Search among crystals that contain arsenic for a target transverse speed of sound

We searched 10 crystals that contain arsenic for one with a transverse speed of sound of 2.859 km/s (within 0.070 km/s). Candidates were calculated one after another with SevenNet-0 in SevenNet 0.13.0.

The mean atomic mass was already known for every candidate and is listed below.

```
candidate          mean atomic mass (u)
ZrHfAsC (P4/mmm)                   89.2
Al2Ga5SbAs6 (R3m)                  69.6
TaNbAsP (Imm2)                     94.9
Al6Sb5As (P3m1)                    70.5
Al4AsP3 (Pm-3m)                    34.5
Al5AsP2N2 (R3m)                    30.0
Al6SbAs4P (Cm)                     51.2
Al3GaSbAs2P (Pm)                   56.7
Al5InSbAs4P (Cm)                   58.5
Al4AsP3 (R-3m)                     34.5
```

The choice followed earlier results for crystals that contain arsenic, in which a higher mean atomic mass was mostly accompanied by a lower transverse speed of sound.

The search began with Al5InSbAs4P. Its transverse speed of sound was 2.604 km/s.

The value was below the target. We moved to a lower mean atomic mass and took Al6SbAs4P (51.2 u), which gave 2.900 km/s.

This crystal met 2.859 km/s, which ended the search after two runs.